## On the choice of pressure for a given minimum direct gap of CsPt2Se3 (R-3m)

At what pressure does CsPt2Se3 (R-3m) attain a minimum direct gap of 0.81 eV, to within 0.01 eV? Calculations with PBE in CP2K are used to answer this. Calculations are available only at the following settings: 0, 2, 4 and 6 GPa.

At 0 GPa, the initial calculation yields 1.03 eV. The first run used the extreme setting, and the value it gave is too high. Only settings on one side of the range remain, so 2 GPa is tried next. It gives 0.96 eV. A linear estimate from the two latest runs gives approximately 6.3 GPa. The nearest available setting is 6 GPa, where the result is 0.81 eV. This is within the tolerance around the target, and no further runs are needed. The search required three runs in total.

All runs of this study are tabulated below in the order of their execution.

| pressure (GPa) | minimum direct gap (eV) |
|---|---|
| 0 | 1.03 |
| 2 | 0.96 |
| 6 | 0.81 |